## Locating a prescribed mean nearest-neighbour distance within a set of crystals of three elements

The search covers 8 crystals of three elements. The target is a mean nearest-neighbour distance of 2.7180 Å with a tolerance of 0.0300 Å, and each candidate is calculated singly with vdW-DF3-opt2 in Quantum ESPRESSO.

The candidates and their known mean atomic masses are listed below.

| candidate | structure | mean atomic mass (u) |
|---|---|---|
| Sc2GeSe4 | R3m | 68 |
| IrRuO4 | I4_1md | 60 |
| CaSn3Se4 | Pm-3m | 89 |
| Zn2CdSe3 | Imm2 | 80 |
| Si5GeN8 | I-4 | 23 |
| AlBiO3 | R3c | 57 |
| Ba3AlO5 | I4/mcm | 58 |
| ScAlO3 | R3c | 24 |

Earlier work on crystals of three elements links the mean atomic mass to the mean nearest-neighbour distance. Where the mean atomic mass is higher, the mean nearest-neighbour distance is mostly larger as well. This guides the selection.

First, IrRuO4 is examined. Its mean nearest-neighbour distance is 1.9551 Å.

The value falls short of the target, so the search moves to a higher mean atomic mass. The next candidate, CaSn3Se4, has 89 u. It yields 2.9939 Å.

A linear estimate from the last two results places the target near a mean atomic mass of 81 u. The closest remaining candidate is Zn2CdSe3, at 80 u. Its result is 2.4876 Å.

The search ends without a match. The results so far and the rule that guided the search put the mean atomic mass of the wanted crystal between 80 u and 89 u. None of the untried candidates falls in that range. The closest result was that of Zn2CdSe3, at 2.4876 Å.